## Selecting from films with (110) faces by surface energy

Which of 9 films with (110) faces has a surface energy of 0.645 J/m², within 0.030 J/m²? The surface energy is calculated with PET-OMat-S+D3(BJ) in UPET 0.3.1, one candidate at a time.

Known values of mean nearest-neighbour distance from earlier calculations:

| candidate | crystal structure | film | mean nearest-neighbour distance (Å) |
|---|---|---|---|
| HgSe(110) | zinc blende | 6.7 Å | 2.64 |
| InAs(110) | zinc blende | 12.9 Å | 2.64 |
| In2Ge2O7(110) | C2/m | 5.3 Å | 1.84 |
| InAgSe2(110) | I-42d | 8.6 Å | 2.58 |
| CuInS2(110) | I-42d | 7.8 Å | 2.30 |
| AlCuTe2(110) | I-42d | 8.5 Å | 2.55 |
| CsTlICl(110) | P4mm | 10.3 Å | 3.19 |
| InAgS2(110) | I-42d | 6.2 Å | 2.44 |
| Sc2Si2O7(110) | C2/m | 10.1 Å | 1.72 |

In earlier results for films with (110) faces, mean nearest-neighbour distance and surface energy mostly move in opposite directions, a larger mean nearest-neighbour distance coming with lower values of surface energy. The next candidate is chosen accordingly.

The search starts with CsTlICl(110): 0.145 J/m². The value is too low, so InAgS2(110) is tried next for its smaller mean nearest-neighbour distance of 2.44 Å. It gives 0.565 J/m². Linear estimate from the last two results: a mean nearest-neighbour distance of about 2.30 Å. Next is CuInS2(110), nearest at 2.30 Å, giving 0.671 J/m². This crystal is the one looked for, found after three runs.